## Choosing the biaxial strain in the (10-10) plane at which Co4Si3Ge (R3) attains a required density

This section looks for the biaxial strain in the (10-10) plane at which the density of Co4Si3Ge (R3) comes to 7.706 g/cm³ (to within 0.020 g/cm³). The calculations use PBEsol in VASP. The choice of settings is limited to -3.6, -2.4, -1.2 and 0 %, and no further values can be calculated.

At -3.6 %, the starting point, the result is 7.801 g/cm³.

The value so far is too high. Since stretching a crystal usually lowers its density, the next setting to try is -2.4 %, which gives 7.699 g/cm³.

Since this is close enough to 7.706 g/cm³, the search ends at this point.